The search covers 12 crystals that contain nitrogen for an effective electron mass of 0.79 mₑ ± 0.01 mₑ. Each candidate is calculated separately with PBE+D3 in CP2K 2026.2. Structural relaxation was done separately, with PBE, before these runs. Earlier calculations give the minimum direct gap for each candidate:

| candidate | structure | minimum direct gap (eV) |
|---|---|---|
| SiGeN2O | Cm | 3.39 |
| Al4GaBN6 | Cm | 3.45 |
| Al6GaAs6N | Imm2 | 0.95 |
| Zn2GeSnN4 | Pc | 0.83 |
| B2PN | P-4m2 | 0.52 |
| AlGa4In3N8 | Pm | 0.64 |
| Si3Ge3N8 | Imm2 | 2.05 |
| Al3Ga2InN6 | Cm | 2.02 |
| Ge2N2O | Cmc2_1 | 2.77 |
| AlGaInN3 | P3m1 | 0.77 |
| Si5GeN8 | I-4 | 3.73 |
| Al2InN3 | Cm | 1.83 |

In earlier results for crystals that contain nitrogen, the minimum direct gap and the effective electron mass mostly rise together. A candidate with a larger minimum direct gap is therefore expected to have a larger effective electron mass. First run: AlGa4In3N8, giving 0.09 mₑ. The result is below target. Next is Si5GeN8, with a larger minimum direct gap of 3.73 eV, giving 0.80 mₑ. The target is met within the tolerance, and this crystal ends the search.